Among 15 crystals of space group Fm-3m, one with a mean nearest-neighbour distance of 2.7560 Å is wanted. Results within 0.0400 Å count as a match. The mean nearest-neighbour distance comes from PET-MAD-S 1.6+D3(BJ) calculations in UPET 0.3.1, done for one candidate after another. The following table gives the mean atomic mass of each candidate, which is already known.

| candidate | mean atomic mass (u) |
|---|---|
| Sr2AlSbO6 | 42.00 |
| Cs2PdF6 | 54.03 |
| Sr2AlBiO6 | 50.72 |
| Cs2AgSbCl6 | 70.81 |
| Cs2SnCl6 | 66.36 |
| MgV2O6 | 24.69 |
| Cs2GeF6 | 50.27 |
| Cs2SnBr6 | 95.99 |
| Cs2SnF6 | 55.39 |
| K2InAgCl6 | 51.36 |
| Sr2ZrTiO6 | 41.03 |
| Cs2TeBr6 | 96.98 |
| Cs2SnI6 | 127.33 |
| SrV2O6 | 31.72 |
| Sr2TaAlO6 | 47.92 |

The choice of candidate follows earlier results. For crystals of space group Fm-3m, the mean atomic mass and the mean nearest-neighbour distance mostly rise together. The search begins with Cs2GeF6. Its mean nearest-neighbour distance is 2.1117 Å. The value lies below the target. A crystal with a higher mean atomic mass is therefore next. This is Cs2SnBr6, at 95.99 u. The result is 2.8884 Å. This is too high. The next choice is Cs2AgSbCl6, which has a lower mean atomic mass of 70.81 u. Its result is 2.8735 Å. The value lies above the target. A crystal with a lower mean atomic mass is therefore next. This is Cs2SnCl6, at 66.36 u. The result is 2.7198 Å. The result lies within the tolerance. This crystal is the answer, found after four runs.